The aim of this search is to find the biaxial strain in the (100) plane at which the strain normal to the plane of Si3Ge (P-4m2) reaches 0.74 %, within 0.10 %. The question is answered with PBE calculations in GPAW. For this question, the available settings are -3, -1.5, +1.5 and +3 %. Runs at any setting in between cannot be made.

The search begins at +3 %, where the result is -1.17 %.
So far the value is too low. Since a crystal that is stretched in a plane usually gets thinner across it, the next setting should lie on the side that corrects this, and -1.5 % was chosen. It gave 0.76 %.
This is within the tolerance, and the search ends here after two runs.